The aim was to find the thickness of a film with (110) faces at which the surface energy of Co (fcc) reached 3.175 J/m², within 0.006 J/m². This was determined by calculations with PBE in GPAW 26.7.0. Only the settings 3.7, 6.2, 8.7 and 11.2 Å were open to calculation.

The search began at 11.2 Å, where the calculation gave 3.161 J/m².

At the outermost setting, the first run had returned a value below the target. The search continued on the one remaining side with 6.2 Å, which gave 3.222 J/m².

The runs at 6.2 Å and 11.2 Å enclosed the target. A run at 8.7 Å, lying between them, gave 3.175 J/m².

With this value inside the tolerance, the search was complete after three runs.